Among 10 crystals that contain zinc, a crystal with a band gap of 3.52 eV ± 0.10 eV is sought. Candidates are calculated one by one with HSE06@PBE in GPAW 26.7.0. Structures: relaxed with PBEsol prior to the calculations reported here.

Known mean atomic mass of the candidates:

| candidate | structure | mean atomic mass (u) |
|---|---|---|
| MgZnGe2O6 | R3 | 33 |
| Zn4TeSeS2 | Pmm2 | 67 |
| Zn2AlGa3O8 | R-3m | 35 |
| Zn4Se3S | P-43m | 66 |
| ZnAl2Se4 | I-4 | 62 |
| Zn4TeSe3 | Amm2 | 78 |
| ZnS | wurtzite | 49 |
| Zn4CdTe5 | Cm | 101 |
| ZnCdTeSe | Cm | 96 |
| MgZnCd2Te4 | P222_1 | 103 |

The selection uses a trend seen in earlier results for crystals that contain zinc: a higher mean atomic mass mostly comes with a smaller band gap.

Starting with MgZnGe2O6 gives 4.81 eV.

Too high. Moving to a higher mean atomic mass, ZnAl2Se4 (62 u) is calculated next and gives 3.23 eV.

By a linear estimate, the target corresponds to a mean atomic mass of roughly 57 u. Of those left, ZnS, at 49 u, is the closest and yields 3.47 eV.

This is within the tolerance of the target, so this crystal is the one sought.